**A search of crystals of space group R-3m that contain germanium by density**

Among 10 crystals of space group R-3m that contain germanium, one with a density of 5.16 g/cm³ is wanted. Results within 0.09 g/cm³ count as a match. The density comes from rev-vdW-DF2 calculations in VASP, done for one candidate after another. The mean atomic mass does not need to be calculated. The table lists it for every candidate.

\begin{tabular}{lr}
\hline
candidate & mean atomic mass (u) \\
\hline
TaGe & 126.8 \\
GeSnI2F2 & 80.5 \\
GeSnSb4Te8 & 121.4 \\
GeBi2Sb2I2 & 141.1 \\
Ge2SeS & 64.1 \\
Ge & 72.6 \\
Hf2CdGeCl12 & 60.5 \\
GePbI2Br2 & 115.6 \\
Sc2GeSe & 60.4 \\
GeBi2S4 & 88.4 \\
\hline
\end{tabular}

The choice of candidate follows earlier results. For crystals of space group R-3m that contain germanium, the mean atomic mass and the density mostly rise together. I started with Sc2GeSe. The calculation gives 4.86 g/cm³. The result falls short of the target. The next crystal needs a higher mean atomic mass. Ge2SeS fits this with 64.1 u. Its result is 5.05 g/cm³. The value lies below the target. A crystal with a higher mean atomic mass is therefore next. This is Ge, at 72.6 u. The result is 5.12 g/cm³. This crystal meets the target. No further candidates need to be checked.